This study identifies, by calculation, the strain along [100] under uniaxial stress required for the volume per atom of RbKCl2 (P4/mmm) to equal 35.42 Å³ within 0.01 Å³. All runs use PBE as implemented in the unnamed code. No settings other than 0, +0.5, +1 and +1.5 % were included in the calculations.

At 0 %, the first run returns 35.21 Å³. The result to date is too low. It is established that stretching a crystal usually gives it more volume, so the search continues with +0.5 %, for which a value of 35.28 Å³ is obtained. A linear estimate based on the last two runs places the target near +1.50 %. The closest setting available is +1.5 %, which yields 35.41 Å³. As this matches 35.42 Å³ within the tolerance, the procedure is complete after three runs.